# Finding the biaxial strain in the (001) plane that gives Ti2ZnPd (P4/mmm) the Fermi velocity we want

For Ti2ZnPd (P4/mmm), we look for the biaxial strain in the (001) plane that brings the Fermi velocity to 2.56 ×10⁵ m/s, within 0.01 ×10⁵ m/s. Each run uses PBEsol in SIESTA 5.4.2. Here the calculations cover -1, 0, +1 and +2 % and no other settings.

We start at 0 % and get 2.63 ×10⁵ m/s.

That is too high, and one run doesn't tell us which way to go, so we try +2 % next, which gives 2.72 ×10⁵ m/s.

If we draw a straight line through the last two points, it reaches the target near -1.6 %. We run the closest available setting, -1 %, and get 2.56 ×10⁵ m/s.

That falls inside the tolerance around the target, and we are done after three runs.

Here are all the runs we just went through, in the order we made them.

| strain (%) | mean Fermi velocity (×10⁵ m/s) |
|---|---|
| 0 | 2.63 |
| 2 | 2.72 |
| -1 | 2.56 |